The aim is to find the biaxial strain in the (001) plane at which Ba3Ti2TaO9 (P4/mmm) has a density of 6.679 g/cm³, within 0.010 g/cm³. The runs were made with MACE-MPA-0 in MACE. Only the settings -2, -1, 0, +1 and +2 % are available for runs.

At 0 %, the first run yields 6.753 g/cm³. It is known that stretching a crystal usually lowers its density. As the value obtained so far is too high, the search moves to +1 %, and the result there is 6.678 g/cm³. This meets the target of 6.679 g/cm³ within the tolerance, and no further runs are needed. An interpolation between the runs places the exact value of 6.679 g/cm³ at about +0.99 %.